The question was at which pressure the volume per atom of Zr4Al3C6 (P6_3/mmc) reached 11.85 Å³, within 0.03 Å³. It was answered with PBEsol calculations in VASP 6.6.1. Runs were available for 0, 2.5, 5 and 10 GPa, and only for these.

Starting at 0 GPa, the calculation returned 12.14 Å³. The value so far was too high. Because pressure lowers the volume per atom, the next run used 2.5 GPa, which gave 12.00 Å³. Taking a straight line through the previous two runs, the target lay at about 5.2 GPa. 5 GPa was the nearest setting available and gave 11.87 Å³. The search ended here, since the result was within the tolerance.

The following table records every run in the order it was made.

| pressure (GPa) | volume per atom (Å³) |
|---|---|
| 0 | 12.14 |
| 2.5 | 12.00 |
| 5 | 11.87 |